The question is at which biaxial strain in the (110) plane the in-plane stress of Ba2TiSnO6 (P4/mmm) equals -7.15 GPa, to within 0.70 GPa. It is answered by PBEsol calculations carried out in VASP 6.6.1. Runs are available only at the following settings: -2, -1, +1 and +2 %.

The first run is made at -1 % and gives -3.47 GPa. As more stretching needs more tensile stress, a value that is too high indicates on which side to continue. The next run uses -2 % and yields -7.34 GPa. This value lies within the tolerance around the target of -7.15 GPa, so the search stops here.